## Choosing biaxial strain in the (110) plane to set the band gap of Ba2ZrSnO6 (P4/mmm)

I search for the biaxial strain in the (110) plane that brings the band gap of Ba2ZrSnO6 (P4/mmm) to 3.268 eV ± 0.030 eV, calculating with PBEsol in SIESTA. Runs are available at -2.4, -1.2, 0, +1.2 and +2.4 % and at no other settings.

At +2.4 %, the result is 2.575 eV. My first run used the setting at one end of the range, and its result came out too low. That leaves only settings on one side, so I ran +1.2 % next, which gives 2.753 eV. A straight line through the last two runs reaches the target at about -2.3 %. The nearest available setting is -2.4 %, which gives 3.253 eV. The value is close enough to 3.268 eV, so I end the search after three runs.